## Finding a crystal with a set formation energy among crystals that contain nickel

Which of 13 crystals that contain nickel reaches a formation energy of −2.125 eV/atom? A deviation of up to 0.040 eV/atom is accepted. The candidates are calculated one after the other, using PBE+U in VASP. The following table gives each candidate with its mean atomic mass, known beforehand.

```
candidate,structure,mean atomic mass (u)
CdNi2O4,I4_1/amd,42.0
Mg3FeNi8O16,R3m,30.5
Li4Ti5Ni3O16,Cm,25.0
Li3VNi3O8,R-3m,25.1
MnCr8Ni3O16,Pmm2,32.2
Co2NiPO7,Cm,29.0
Ni2HgP2O8,Fddd,39.1
NaNi2P2O8,P2_1/c,25.4
VNi4GeO8,Imm2,34.7
SrMn3NiO8,R-3m,33.8
MnCo2Ni3O8,R-3m,34.1
Rb2K2Ni3O6,C2/m,40.1
EuNi2Ge3,I4/mmm,81.2
```

Earlier results for crystals that contain nickel show a trend. Those with a higher mean atomic mass mostly have a higher formation energy. This guides the choice of candidates.

Ni2HgP2O8 is calculated first. It gives −1.907 eV/atom. Since the value is too high, SrMn3NiO8 follows. Its mean atomic mass of 33.8 u is lower. The calculation gives −2.046 eV/atom. The last two results define a straight line. It reaches the target near a mean atomic mass of 30.8 u. Mg3FeNi8O16 is the nearest candidate left, at 30.5 u. It gives −1.506 eV/atom. Against expectation, Mg3FeNi8O16 moved the result away from the target. The mean atomic mass does not explain everything. Since the value is too high, Li4Ti5Ni3O16 follows. Its mean atomic mass of 25.0 u is lower. The calculation gives −2.653 eV/atom. The target should lie near a mean atomic mass of 27.5 u, by a straight line through the last two results. Co2NiPO7 has 29.0 u, the nearest value left. The calculation gives −1.606 eV/atom. A straight line through the last two results puts the target at a mean atomic mass of about 27.0 u. Among those left, NaNi2P2O8 comes nearest, at 25.4 u. It gives −2.146 eV/atom. The condition is fulfilled by this crystal. No further candidates are examined.